A crystal with an elastic constant C33 of 286.4 GPa, within 10.0 GPa, was searched for among 9 crystals that contain zirconium. To this end, the elastic constant C33 was computed with the unnamed code, using HSE06, for one candidate at a time.

The following table lists the candidates together with their formation energy, taken from earlier calculations.

| candidate | structure | formation energy (eV/atom) |
|---|---|---|
| ZrTiC2 | P-3m1 | -0.95 |
| Zr3Al3Cu2Pd | P-62m | -0.63 |
| ZrCdN2 | P3m1 | -0.80 |
| Zr3Al3Cu2Rh | P-62m | -0.66 |
| Zr3C2N | I4/mmm | -1.34 |
| ZrCuN2 | P3m1 | -0.47 |
| ZrHf3N4 | P4/mmm | -1.78 |
| Zr3Al3Cu2Pt | P-62m | -0.72 |
| Zr3Al3NiCu2 | P-62m | -0.56 |

For crystals that contain zirconium, earlier results indicate that the elastic constant C33 is mostly lower when the formation energy is higher. This relation was applied in selecting the candidates.

For ZrCdN2, the first candidate, the elastic constant C33 was calculated as 343.1 GPa.

A crystal with a higher formation energy was required, since the result was too high. For Zr3Al3NiCu2, with -0.56 eV/atom, the calculation yielded 187.7 GPa.

Fitting a straight line to the last two results pointed to a formation energy of about -0.71 eV/atom. Next was Zr3Al3Cu2Pt, with -0.72 eV/atom, the nearest available. Result: 215.0 GPa.

The search did not yield the wanted crystal. According to the rule followed and the results collected, its formation energy should lie between -0.80 eV/atom and -0.72 eV/atom. No candidate that remains untried has a formation energy in this interval. The closest result was obtained for ZrCdN2, for which 343.1 GPa was computed.